### Finding the biaxial strain in the (001) plane that gives Mo2B (I4/mcm) the wanted in-plane stress

The aim was to find the biaxial strain in the (001) plane at which Mo2B (I4/mcm) has an in-plane stress of 10.1 GPa, to within 1.0 GPa, using PBEsol calculations in GPAW. The available runs are restricted to -2, -1, +1 and +2 %, and intermediate settings were not computed.

At +1 %, the starting point, the result is 5.1 GPa. Given that more stretching needs more tensile stress, a value that is too low points toward +2 %, and the run there gave 9.8 GPa. This lies within the tolerance around the target of 10.1 GPa, so the search ends after two runs.